The task is to find the pressure that brings the minimum direct gap of SrS (rock salt) to 2.62 eV, within 0.02 eV, with PBEsol calculations in Quantum ESPRESSO 7.5. No settings other than 0, 2, 4, 6 and 8 GPa were accessible to the calculations.

Starting at 8 GPa, the result is 2.45 eV. The first run, at the extreme end of the available settings, gives a value below the target, so only the settings on one side remain. The next is 6 GPa, which gives 2.53 eV.

By a linear estimate from the last two runs, the target lies at about 3.7 GPa. The nearest setting, 4 GPa, yields 2.61 eV. With this value inside the tolerance, no further runs are needed.